A search by ionisation energy among films that contain selenium

The task is to find, among 11 films that contain selenium, one with an ionisation energy of 5.80 eV, within 0.06 eV. Candidates are calculated one by one with PBE in VASP 6.6.1. Earlier calculations give the mean nearest-neighbour distance of each candidate:

```
candidate         crystal structure                    film  mean nearest-neighbour distance (Å)
Ti3Se2O4(001)                     –  7 Å, Se at the surface                               2.0564
NaBiSe2(001)                  Fd-3m                  12.1 Å                               2.8669
Cd5Se2S3(11-20)                 R3m                   8.5 Å                               2.5386
HgCdSe2(11-20)                 P3m1                   8.8 Å                               2.6369
CdSe(10-10)                wurtzite                  11.4 Å                               2.6319
Hg2TeSe(11-20)                 P3m1                   9.1 Å                               2.6990
Zn5Se4S(11-20)                  R3m                   4.0 Å                               2.3620
Cd2HgSeS2(11-20)               P3m1                   6.4 Å                               2.5393
ZnCdTeSe(11-20)                P3m1                   8.7 Å                               2.5428
Pb5Se4S(010)                   Immm                   6.2 Å                               2.8076
SrSnSe2(11-20)                 R-3m                   6.6 Å                               3.0063
```

Among films that contain selenium, earlier results link the two properties. When the mean nearest-neighbour distance is larger, the ionisation energy is mostly lower. The choice follows this. For Pb5Se4S(010), the first candidate, the calculation gives 4.44 eV. The last result is too low. So a crystal with a smaller mean nearest-neighbour distance is next: Cd5Se2S3(11-20), with 2.5386 Å. It gives 5.89 eV. From the last two results, a straight line gives a mean nearest-neighbour distance of about 2.5553 Å. The candidate ZnCdTeSe(11-20), at 2.5428 Å, is nearest. It gives 5.58 eV. The result is below the target. So the next pick is Cd2HgSeS2(11-20), with a smaller mean nearest-neighbour distance of 2.5393 Å. It gives 5.72 eV. The search ends without a match. The results so far and the search rule place the wanted mean nearest-neighbour distance between 2.5386 Å and 2.5393 Å. No untried candidate has a mean nearest-neighbour distance in that range. The closest result was that of Cd2HgSeS2(11-20), at 5.72 eV.